The aim is to find, among 9 crystals of four elements, a crystal whose band gap comes to 2.887 eV within 0.200 eV. The band gap of one candidate at a time is calculated with LAK in VASP 6.6.1. The calculations start from crystal structures that had previously been relaxed with PBE. For every candidate, the mean atomic mass is known in advance and is listed in the following table.

| candidate | structure | mean atomic mass (u) |
|---|---|---|
| LiZr2AlO6 | Pmm2 | 31.24 |
| LuAl2GaO6 | R3 | 39.47 |
| LuYSi2O7 | C2 | 39.28 |
| La2AgAu4Sn | R-3m | 161.53 |
| AlIn4SbAs6 | C222 | 88.13 |
| Ba2HfTiO6 | Amm2 | 59.70 |
| ZrSiSnC | P3m1 | 62.51 |
| Fe6Co4NiPd | I4/mmm | 61.33 |
| ZrAl2PbO6 | R32 | 44.84 |

The choice of candidates followed a trend seen in earlier results for crystals of four elements, where a higher mean atomic mass mostly comes with a smaller band gap. The search begins with ZrSiSnC, and the calculation gives 0.000 eV. To bring the value up, the search turns to LiZr2AlO6, which has a lower mean atomic mass of 31.24 u. Its result is 2.832 eV. With this the search ended, since this crystal meets the target of 2.887 eV, after two runs in total.